## Screening films that contain sulfur for a specified electron affinity

Target: an electron affinity of 1.74 eV ± 0.08 eV. Candidates: 10 films that contain sulfur. Method: rev-vdW-DF2, CP2K 2026.2, one candidate per run. The structures used here come from an earlier relaxation carried out with PBEsol.

The table below lists the band gap of each candidate, taken from earlier calculations.

| candidate | crystal structure | film | band gap (eV) |
|---|---|---|---|
| TaInSe2S2(001) | P2_1/c | 12.7 Å | 0.272 |
| GaInS2(100) | Pmn2_1 | 7.5 Å | 1.335 |
| GeS2(110) | I-42d | 9.8 Å | 1.923 |
| Zn3CdHgS5(11-20) | R3m | 5.9 Å | 1.787 |
| Pb3SeS2(11-20) | P-3m1 | 4.2 Å | 1.571 |
| Cd5TeSe2S2(100) | Imm2 | 4.3 Å | 2.005 |
| Cd2SeS(11-20) | R3m | 4.2 Å | 1.982 |
| HfSnS4(110) | Imma | 5.1 Å | 1.040 |
| Zn3Hg2S5(11-20) | R3m | 5.9 Å | 1.778 |
| CsCSN(100) | Pnma | 4.0 Å | 3.915 |

Earlier work on films that contain sulfur shows that a larger band gap is mostly found together with a smaller electron affinity, and this is used to direct the search.

The search starts with GaInS2(100), which gives 4.55 eV. Above target. Next: CsCSN(100), larger band gap (3.915 eV). Result: 1.76 eV. This crystal is therefore the one sought, and no further candidates are examined.